Which pressure gives TaGaPb2N4 (P4mm) a volume per atom of 14.491 Å³, to a tolerance of 0.060 Å³? Runs with PBEsol in Quantum ESPRESSO settle the question. Results can be obtained at 0, 3, 6 and 9 GPa and at no other setting.

The first calculation, at 0 GPa, yields 14.626 Å³.

It is known that pressure lowers the volume per atom. With the current value too high, the appropriate next setting is therefore 3 GPa, giving 14.310 Å³. Settings 0 GPa and 3 GPa, which are neighbours, give results either side of 14.491 Å³, and neither lies within the tolerance, so no setting is found. The closest result is that of 0 GPa, namely 14.626 Å³. A straight-line estimate puts the target at about 1.3 GPa.